We search for the pressure that brings the volume per atom of Zn2Al2O5 (P6_3/mmc) to 10.00 Å³ within 0.03 Å³, using PBEsol in Quantum ESPRESSO. The setup permits calculations at 0, 4, 8 and 12 GPa and at no other settings.

At 0 GPa, the first run yields 10.23 Å³. The current result is too high, and pressure lowers the volume per atom. The search therefore tries 8 GPa next and obtains 9.83 Å³. A linear estimate from the last two results points to roughly 4.6 GPa, so the next run goes to 4 GPa, the closest available setting, and returns 10.02 Å³. This lies within the tolerance around the target of 10.00 Å³, so the search stops after three runs.